# Which share of S replaced by Se brings the lattice parameter a of TaSnS4 (single layer) to a set value

For TaSnS4 (single layer), the lattice parameter a is to be brought to 3.713 Å, within 0.007 Å, by choosing the share of S replaced by Se. Calculations with PET-MAD-S 1.6 in UPET 0.3.1 at different settings settle the question. Here the available settings are 0, 25, 62.5, 87.5 and 100 %, and results exist for no others.

We begin at 25 % and obtain 3.608 Å.

Since the result is too low and a single point gives no direction, a second run at 62.5 % is needed. It yields 3.654 Å.

We are closer but not yet there, so the next run goes further, to 87.5 %, and gives 3.696 Å.

Taking the last two runs as points on a straight line puts the target at roughly 98 %. Running at 100 %, as near to that as the settings allow, gives 3.716 Å.

The result agrees with 3.713 Å to within the tolerance, and no further runs are needed.